### Band gap as a selection criterion for crystals that contain tellurium

The aim is to identify which of 10 crystals that contain tellurium has a band gap of 1.877 eV within 0.080 eV. Candidates are calculated one after another with LDA in FLEUR. The crystal structures used here had been relaxed beforehand with PBEsol.

Known values of the mean atomic mass for the candidates are collected in the table below.

| candidate | mean atomic mass (u) |
|---|---|
| Cd4Te3S (Pmm2) | 108.1 |
| Rb2TeCl6 (Fm-3m) | 56.8 |
| Cd4TeSeS2 (P3m1) | 90.0 |
| Cd2HgTe3 (I-4m2) | 134.7 |
| BeTe (zinc blende) | 68.3 |
| Zn2TeS (P3m1) | 72.6 |
| Na2Te (antifluorite) | 57.9 |
| Cd4Te2SeS (Cm) | 102.0 |
| In2TeSe (P4/mmm) | 109.1 |
| Hg2TeS (R-3m) | 140.2 |

Earlier results for crystals that contain tellurium show that those with a higher mean atomic mass mostly have a smaller band gap. This is used to guide the choice of candidates.

The calculation of In2TeSe is carried out first and gives 0.000 eV.

A lower mean atomic mass is sought in the next candidate because the last result lies below the target. This leads to Rb2TeCl6, with 56.8 u, which gives 2.393 eV.

From the last two results, a linear estimate points to a mean atomic mass of roughly 68.1 u. Among those left, BeTe is closest with 68.3 u. It returns 1.856 eV.

The target is thereby met within the tolerance, and this crystal is taken as the one looked for.